Which of 10 crystals of space group Cmmm has a band gap of 1.3 eV, within 0.1 eV? Candidates are calculated one at a time with LDA+U in SIESTA 5.4.2. The following mean nearest-neighbour distances come from earlier calculations on the candidates.

```
candidate   mean nearest-neighbour distance (Å)
MnPbO4                                   1.9314
Ba3ZrSn2O9                               2.2246
TiGeO4                                   1.9137
Ca3Ti2SnO9                               2.0523
TiSiO4                                   1.8146
Ba3ZrHf2O9                               2.2311
Ti2SnPb3O9                               2.1027
SnSiO4                                   1.8298
Sr3Ti2SnO9                               2.0984
Ba3Ti2SnO9                               2.1430
```

Earlier results for crystals of space group Cmmm indicate that those with a larger mean nearest-neighbour distance mostly have a larger band gap, and the search uses this. Sr3Ti2SnO9 comes first and gives 2.8 eV. Since the value is too high, the next candidate is SnSiO4, whose mean nearest-neighbour distance is smaller (1.8298 Å). Result: 2.0 eV. Next, with a smaller mean nearest-neighbour distance: TiSiO4 (1.8146 Å), giving 1.3 eV. With this crystal the target 1.3 eV is met, and the search ends after three runs.